We look for the thickness of a film with (101) faces that brings the electron affinity of TiO2 (I4_1/amd) to 4.458 eV, allowing a deviation of 0.020 eV. The runs are HSE12s calculations carried out in the unnamed code. The geometries were taken from an earlier relaxation with HSE06, a method different from the one used here. Here the available settings are 3.5, 7, 10.5 and 14 Å, and results exist for no others.

The first run, at 3.5 Å, gives 4.017 eV. We started at one end of the available settings, and the value there is too low. Only the settings on the opposite side can help, so the next run uses 10.5 Å and yields 4.372 eV. The value moved the right way but not far enough. A run further on, at 14 Å, gives 4.471 eV. With this result inside the tolerance, the search is finished.